## Strain along [001] under uniaxial stress as a means of setting the band gap of Ca4As2O (I4/mmm)

We determine the strain along [001] under uniaxial stress at which the band gap of Ca4As2O (I4/mmm) reaches 1.17 eV to within 0.01 eV, using PBE calculations performed with GPAW. Prior to these calculations, all structures had been relaxed using PBEsol. Calculations could be carried out only at -1, 0, +1 and +2 %.

The first run, at +1 %, gives 1.21 eV. The first value is above the target, and a single point cannot show the trend. A run at 0 % therefore follows, giving 1.17 eV. The result agrees with the target of 1.17 eV within the tolerance, which concludes the search.